The band gap of crystals of space group Pna2_1 compared with a target value

Sought: a crystal among 12 crystals of space group Pna2_1 whose band gap is 3.529 eV, within 0.100 eV. The band gap is obtained with r2SCAN in VASP, for one candidate at a time. The geometries were taken from an earlier relaxation with PBEsol. The following table gives the known mean atomic mass of each candidate.

| candidate | mean atomic mass (u) |
|---|---|
| MgSiSb2 | 74.0 |
| MgSnN2 | 42.8 |
| LiGaS2 | 35.2 |
| ScAlN2 | 25.0 |
| MgSiP2 | 28.6 |
| MgGeN2 | 31.2 |
| MgSiAs2 | 50.6 |
| AlCuO2 | 30.6 |
| MgSiN2 | 20.1 |
| SiO2 | 20.0 |
| ZnSiN2 | 30.4 |
| LiNbO3 | 29.6 |

The choice was guided by earlier results for crystals of space group Pna2_1, in which the band gap is mostly smaller where the mean atomic mass is higher. The first candidate is ZnSiN2, and its band gap comes out as 3.952 eV. Since the value is too high, a candidate with a higher mean atomic mass is chosen. LiGaS2 (35.2 u) gives 3.547 eV. The target 3.529 eV is thereby met, so this crystal was taken as the one looked for.